BAs (zinc blende), minimum direct gap. Want 3.20 eV, within 0.01 eV. Will scan strain along [001] under uniaxial stress. LDA calculations in FLEUR. Structures were relaxed beforehand with a different method, PBEsol. Settings are limited to 0, +0.8, +1.6 and +2.4 %. Other values cannot be run.

First run at 0 %: 3.26 eV. The value from the first run was too high. That run was already at an end of the available settings. So the search moves to the one side left. Next is +1.6 %, with 3.15 eV.

A line through the last two points hits the target near +0.87 %. Closest option is +0.8 %. Got 3.20 eV. This meets the target of 3.20 eV. Done after three runs.